Finding the biaxial strain in the (001) plane at which MgSeO4 (Cmcm) reaches the wanted band gap

For MgSeO4 (Cmcm), I look for the biaxial strain in the (001) plane at which the band gap comes to 2.947 eV, within 0.010 eV, using PBE in VASP 6.6.1. I can run the calculations at -1.5, 0, +1.5 and +3 % and at no other settings.

The first run, at 0 %, gives 2.876 eV.

The value lies below the target. To find the direction, I add a run at -1.5 %, which gives 2.944 eV.

That is within the tolerance, and the search stops here.